**Which of the crystals of three elements has the wanted Debye temperature?**

We have 15 crystals of three elements. We look for one with a Debye temperature of 711.59 K, within 20.00 K. Each candidate is calculated separately with PBEsol, using the unnamed plane-wave code.

The mean atomic mass is known in advance for each crystal. Here are the values.

```
candidate            mean atomic mass (u)
TiTaAl2 (P4/mmm)                       71
Y2HfB6 (R-3m)                          47
TlCu7O4 (C2/m)                         59
Zn3Te2S (P3m1)                         81
Ta2Al3Rh (P6_3/mmc)                    91
In2TeSe (P4/mmm)                      109
Cs2Pb2O3 (R-3m)                       104
SrCdSi (P-6m2)                         76
GaAlSb2 (I-42d)                        85
TaMoN2 (Imm2)                          76
Mg4BeSe5 (I-4)                         50
HfTiSi4 (F222)                         56
YZrHf2 (Pmm2)                         134
Ta3AlRu2 (P4/mmm)                     129
ZrCrN2 (P4/mmm)                        43
```

Among crystals of three elements, a higher mean atomic mass mostly goes with a lower Debye temperature. This is known from earlier results, and it guides our choice.

We start with Mg4BeSe5. The result is 272.86 K. The result lies below the target. So we turn to ZrCrN2, which has a lower mean atomic mass of 43 u. Its value is 722.08 K. This crystal is the one we were looking for.